Target density of states near the Fermi level for V3Co2RuSi3 (Imm2) and the biaxial strain in the (001) plane that yields it

For V3Co2RuSi3 (Imm2), the biaxial strain in the (001) plane is changed until the density of states near the Fermi level comes to 0.56 states/eV per atom, within 0.01 states/eV per atom. Method: PBEsol. Program: VASP. Runs are available only at -2.4, -1.2, 0, +1.2 and +2.4 %.

First run: 0 %, giving 0.52 states/eV per atom.

Too low. A second run at +1.2 % shows which way to go. It gives 0.54 states/eV per atom.

A linear estimate from the last two runs puts the target at about +2.4 %. The next run is at +2.4 %, the nearest setting. Result: 0.56 states/eV per atom.

That is close enough to 0.56 states/eV per atom. Search done after three runs.